I looked for the strain along [1-100] under uniaxial stress that brings the band gap of Si4SnC5 (P3m1) to 0.534 eV, within 0.030 eV, using PBE in VASP 6.6.1 and trying one setting after another. Runs are possible only at -3, -2, -1 and 0 %, so that is the set of settings to choose from.

I started at -2 % and got 0.448 eV. It was too low, and without a second point I had no idea which way to go, so I ran 0 % as well, giving 0.769 eV. On a straight line through the previous two points the target falls at about -1.5 %. Taking the nearest setting, -1 %, gave 0.609 eV. The search ended without a match. The target of 0.534 eV lies between the results for the neighbouring settings -2 % and -1 %, but neither comes within the tolerance. -1 % is the closer one, giving 0.609 eV. Interpolating linearly between the two, the target would be reached at about -1.5 %.